The question was at which biaxial strain in the (0001) plane the volume per atom of Zn3SeS2 (P3m1) would reach 21.4 Å³, within 0.1 Å³, and we answered it with r2SCAN calculations in VASP 6.6.1. Only the settings 0, +1.5, +3 and +4.5 % are admissible for the calculations.

We opened with a run at +4.5 %. It returned 21.9 Å³. At this point the value was too high. We knew that stretching a crystal usually gives it more volume, so we moved to +1.5 %, which gave 21.0 Å³.

The linear estimate from the last two runs put the target at about +2.8 %, so we went to +3 %, the nearest available setting. That gave 21.4 Å³. That landed within the tolerance, which ended the search.